### Finding the biaxial strain in the (0001) plane for a target in-plane stress in Al2O3 (R-3c)

We look for the biaxial strain in the (0001) plane at which Al2O3 (R-3c) has an in-plane stress of 8.813 GPa. A deviation of up to 0.900 GPa is accepted. The calculations use PBE in GPAW 26.7.0. Calculations are available only at -1.6, -0.8, +0.8 and +1.6 %.

At +0.8 %, the first run gives 4.238 GPa. The last value was too low. It is known that more stretching needs more tensile stress. We therefore try +1.6 %. With this setting the result is 8.244 GPa. The result lies within the tolerance. The search took two runs in total.